Sought: the biaxial strain in the (0001) plane that brings the volume per atom of MgAlInO4 (R3m) to 11.71 Å³, within 0.02 Å³. Each run uses MACE-MPA-0 in MACE 0.3.16. Only the settings -0.8, 0, +0.8 and +1.6 % are available for calculation, and no values in between can be run.

A first run at +1.6 % yields 11.76 Å³. It is known that stretching a crystal usually gives it more volume. Because the current value is too high, the next run used +0.8 % and obtained 11.65 Å³. Between the adjacent settings +0.8 % and +1.6 % the result crosses 11.71 Å³, but neither lands within the tolerance, so no available setting fits. The nearest result is 11.76 Å³, from +1.6 %. A straight line through both results meets the target at roughly +1.24 %.